Finding the strain along [0001] under uniaxial stress that gives Zn3GaInO6 (R3m) the wanted mean nearest-neighbour distance

Let's find which strain along [0001] under uniaxial stress brings the mean nearest-neighbour distance of Zn3GaInO6 (R3m) to 2.019 Å, within 0.002 Å. The calculations use PBE in VASP. Runs exist for -3, -1.5, 0, +1.5 and +3 %. Those are the only settings we can pick from.

So first we try 0 %. That gives 2.003 Å. The current value is too low. It is known that stretching a crystal usually moves its atoms apart. Following that, the next setting is +3 %, with a result of 2.020 Å. This is close enough to the target of 2.019 Å, and we can stop.